The question here is which of 16 crystals that contain gallium has an effective hole mass of 1.14 mₑ, within 0.09 mₑ. We calculate the effective hole mass for one candidate at a time, using WC in SIESTA 5.4.2. Structural relaxation was done beforehand with PBE.

From earlier calculations, the band gap of each candidate is already known. The values are listed below.

| candidate | structure | band gap (eV) |
|---|---|---|
| LuScGa2O6 | P-3m1 | 2.307 |
| GaAlN2 | Pmn2_1 | 2.785 |
| Sc4GaInN6 | Pmmn | 0.930 |
| Al2Ga3As5 | I-4m2 | 0.723 |
| ScGaCu2O4 | P-31m | 1.456 |
| Al2Ga2InAs4P | Cm | 0.746 |
| ScGaIn2N4 | P3m1 | 0.832 |
| ScGaInN3 | Imm2 | 0.985 |
| Ga6P5N | P31m | 0.498 |
| Ba2TaGaO6 | P4/mmm | 1.123 |
| AlGa5As2P4 | P3m1 | 0.459 |
| Al3GaO6 | Cm | 3.479 |
| AlGaSe3 | Cc | 1.206 |
| Al2Ga2Se3S3 | P1 | 1.610 |
| AlGa2N3 | P3m1 | 2.192 |
| Sc2AlGaIn2N6 | Pmm2 | 1.397 |

In crystals that contain gallium, as earlier results show, the effective hole mass is mostly larger when the band gap is larger. This served as our guide in the search.

For AlGa5As2P4, the first candidate, the calculated effective hole mass is 0.17 mₑ.

Too low, so we move to a larger band gap. The candidate AlGaSe3 has 1.206 eV and gives 1.17 mₑ.

This is within the tolerance of the target value, so this crystal is the one we wanted and no further candidates need to be checked.